The question is at which strain along [001] under uniaxial stress the volume per atom of ZnSe (zinc blende) reaches 22.65 Å³, within 0.01 Å³. We answer it with Stillinger-Weber calculations in LAMMPS. The settings we can actually compute are -2.4, -1.6, -0.8 and 0 %, and no others.

The first calculation is at 0 %, and it gives 22.77 Å³. The current value is too high, and stretching a crystal usually gives it more volume. So the next run uses −0.8 %. The result is 22.71 Å³.

A linear estimate through the last two runs points to about −1.60 %. We run the nearest setting, −1.6 %, and obtain 22.65 Å³. This is close enough to 22.65 Å³, within the tolerance. The search ends after three runs.